**Share of Si replaced by Cd as a route to a target distance to the site's neighbours in CoSi2 (fluorite)**

The aim is to find the share of Si replaced by Cd at which CoSi2 (fluorite) has a distance to the site's neighbours of 2.3528 Å, within 0.0300 Å. Each run is a PBEsol calculation in the unnamed plane-wave code. Runs can only be done at 0, 6.25, 12.5 and 25 %.

The first setting is 0 %, and it gives 2.3003 Å. The first run used a setting at one end of the range, and its result was too low. Only settings on one side of it remain. The next run uses 12.5 % and gives 2.4829 Å. Drawing a straight line through the last two results puts the target near 3.6 %. The next run is at 6.25 %, the nearest setting available, and gives 2.4439 Å. Both 0 % and 6.25 % fall outside the tolerance, although the target of 2.3528 Å lies between their results. They are neighbours, so no setting remains between them. The nearest result is that of 0 %, 2.3003 Å. A straight line through the two results meets the target near 2.3 %.